The aim is to find which of 11 crystals that contain tellurium has a transverse speed of sound of 1.48 km/s, within 0.04 km/s, calculating one candidate at a time with Stillinger-Weber in LAMMPS. The mean atomic mass is already known for each candidate and is listed below.

| candidate | mean atomic mass (u) |
|---|---|
| Zn4TeSe2S (Pm) | 72.4 |
| Cd3Te2Se (Imm2) | 111.9 |
| Zn4Hg5Te6S3 (P1) | 118.1 |
| Hg4TeSe3 (Pmm2) | 145.9 |
| ZnCd3Te4 (Pm) | 114.1 |
| ZnCd2Te2Se (I-4m2) | 104.1 |
| ZnHg3Te3S (Pmm2) | 135.3 |
| ZnCd3TeSe2S (Pm) | 90.0 |
| Hg3Te2S (I-4m2) | 148.2 |
| Cd2TeS (P3m1) | 96.1 |
| ZnCd3Te3Se (Amm2) | 108.0 |

Guiding the choice is a rule from earlier results for crystals that contain tellurium: as mean atomic mass rises, transverse speed of sound mostly falls.

The first candidate is ZnCd3Te3Se, with a transverse speed of sound of 1.96 km/s.

Since the result is above the target, ZnHg3Te3S is chosen next for its higher mean atomic mass of 135.3 u. Its result is 1.50 km/s.

That matches 1.48 km/s closely enough, so the search stops after two runs.